The task is to find, among 11 crystals that contain barium, a crystal whose formation energy is -3.09 eV/atom. A deviation of 0.07 eV/atom is allowed. The calculations use PBE in CP2K, one crystal after another. Earlier calculations give the volume per atom of each candidate. They are listed below.

| candidate | volume per atom (Å³) |
|---|---|
| BaSrZrHfO6 (I-4) | 14.6 |
| BaSrZrSnO6 (I-4) | 14.6 |
| BaHf2PbO6 (I-42m) | 14.5 |
| Ba2TiVO6 (P4/mmm) | 12.9 |
| Ba2MnSnO6 (P-3m1) | 16.2 |
| Ba2TaRuO6 (P4/mmm) | 13.8 |
| Ba2SbI (P3m1) | 53.3 |
| BaCaTi2O6 (Fm-3m) | 12.5 |
| BaCaZn2Ge2 (P-6m2) | 25.7 |
| Ba2RuSnO6 (Fm-3m) | 14.5 |
| BaHfMoO6 (F-43m) | 14.6 |

Earlier results for crystals that contain barium show that those with a larger volume per atom mostly have a higher formation energy. We use this to choose the next candidate.

Start with Ba2MnSnO6. Its formation energy is -2.10 eV/atom.

This is too high. So we pick a crystal with a smaller volume per atom: BaCaTi2O6, with 12.5 Å³. It gives -3.06 eV/atom.

This is the crystal sought. We found it after two runs.